The target is a band gap of 1.562 eV for Ca3PCl3 (Pm-3m), with a tolerance of 0.008 eV. We vary the shear strain between [110] and [001] and compute each setting with PBEsol in VASP 6.6.1. Runs are possible only at 0, +1.2, +2.4 and +3.6 %, and the search therefore stays within this set.

We start at 0 % and obtain 1.657 eV. An extreme setting opens the search, and its result exceeds the target. The remaining candidates therefore all lie on one side. The protocol now runs +2.4 % and records 1.586 eV. Drawing a straight line through the last two results, we expect the target at about +3.2 %. The run at +3.6 %, the nearest setting, yields 1.548 eV. No setting meets the tolerance. The results for +2.4 % and +3.6 %, which are neighbours, bracket the target of 1.562 eV. We report +3.6 %, with 1.548 eV, as the closest, and linear interpolation places the target near +3.2 %.